The task is to find which of 11 films with (110) faces that contain oxygen has a minimum direct gap of 4.54 eV, within 0.10 eV. The minimum direct gap is calculated for one candidate at a time, with PBEsol in the unnamed plane-wave code.

Earlier calculations provide the mean nearest-neighbour distance for each of the candidates, which we collect in the table below.

| candidate | crystal structure | film | mean nearest-neighbour distance (Å) |
|---|---|---|---|
| ZrTiO4(110) | C2/m | 11.0 Å | 1.878 |
| Sr2SnO4(110) | Cmce | 7.8 Å | 2.108 |
| MgZn4O5(110) | I4/mmm | 6.4 Å | 2.107 |
| SiO2(110) | rutile | 14.8 Å | 1.741 |
| BeO(110) | P4_2/mnm | 8.2 Å | 1.573 |
| Ba2YNbO6(110) | Fm-3m | 8.9 Å | 2.141 |
| K2O(110) | antifluorite | 9.0 Å | 2.627 |
| Mg2As2O7(110) | C2/m | 15.3 Å | 1.752 |
| Ba4P2O(110) | Cmce | 13.0 Å | 2.774 |
| Ba3ZnN2O(110) | P4/mmm | 5.7 Å | 2.218 |
| Sr2HfSiO6(110) | Fm-3m | 5.5 Å | 1.917 |

To decide which candidate to try, we rely on earlier results for films with (110) faces that contain oxygen, in which those with a larger mean nearest-neighbour distance mostly have a smaller minimum direct gap.

1. The first candidate is Sr2SnO4(110), whose minimum direct gap comes out at 2.53 eV.
2. As this falls short, the next choice is BeO(110), whose mean nearest-neighbour distance of 1.573 Å is smaller, and its result is 5.38 eV.
3. On a straight line through the last two points, the target corresponds to a mean nearest-neighbour distance of about 1.731 Å. We therefore take SiO2(110), whose mean nearest-neighbour distance of 1.741 Å is the closest left, and obtain 3.89 eV.

After three runs, the search stops without finding the crystal it was meant to find. The rule behind the search and the values obtained so far place the wanted mean nearest-neighbour distance between 1.573 Å and 1.741 Å, but no remaining candidate has a mean nearest-neighbour distance in that range. Of the crystals computed, SiO2(110) came closest, with 3.89 eV.